### Biaxial strain in the (100) plane needed to reach a target strain normal to the plane in NiPb3P4 (I-42m)

At which biaxial strain in the (100) plane does the strain normal to the plane of NiPb3P4 (I-42m) reach 3.35 %, within 0.30 %? This is answered here by calculations with MACE-MPA-0 in MACE. For this question, results exist at -2, -1, +1 and +2 % only.

The search starts at +2 %, and the value there is −3.41 %.
The value so far is too low. Since a crystal that is stretched in a plane usually gets thinner across it, the next setting to try is +1 %, which gives −1.76 %.
A straight line through the last two runs reaches the target at about −2.1 %. The nearest available setting is −2 %, which gives 3.45 %.
The value is within the tolerance, which completes the search after three runs.